The question for this part of the work was at what shear strain ε_xy the minimum direct gap of KTaO3 (cubic perovskite) comes to 2.76 eV, within 0.01 eV. We answered it with PBE calculations in the unnamed plane-wave code. The calculations could only be carried out at 0, +0.33, +0.67, +1, +1.67 and +2 %, so the answer has to be read from these settings.

The first run, at 0 %, gave 2.78 eV. After the first run, made at an extreme of the range, came out too high, the direction of the search was fixed, and the following run at +1 % produced 2.71 eV. Drawing a straight line through the two most recent results puts the target near +0.29 %. We therefore chose +0.33 %, which is as close as the settings allow, and found 2.76 eV. The result matches the target of 2.76 eV within the tolerance, and with three runs made the search was finished.

For reference, every run mentioned above is collected in the following table in the order it was carried out.

| strain (%) | minimum direct gap (eV) |
|---|---|
| 0 | 2.78 |
| 1 | 2.71 |
| 0.33 | 2.76 |